The goal is the pressure that brings the shear modulus of AlH3 (R-3c) to 57 GPa, with a tolerance of 2 GPa. The runs use PBEsol in Quantum ESPRESSO 7.5. Only the settings 0, 5, 10, 15 and 20 GPa are available for runs.

The search begins at 0 GPa, with a result of 47 GPa.

The first run uses a setting at the end of the available range and gives a value that is too low. Only settings on one side remain, so the next run uses 5 GPa, which gives 58 GPa.

The target of 57 GPa is met within the tolerance, so no further run is needed.